Using UPET 0.3.1 with PET-OMAD-S, we search for the biaxial strain in its plane at which MoO3 (single layer) reaches a film height of 6.416 Å, within 0.010 Å. Calculations are available only at the following settings: -1.6, -0.8, 0, +0.8 and +1.6 %.

Our starting point is +0.8 %, which gives 6.234 Å. The result is too low, but one run says nothing about the direction. A second run at −0.8 % gives 6.350 Å.

From a straight line through the two most recent results, the target lies at about −1.71 %. So the next run is at −1.6 %, the nearest available setting. It gives 6.412 Å. With this, the target of 6.416 Å is met within the tolerance, and the search is complete.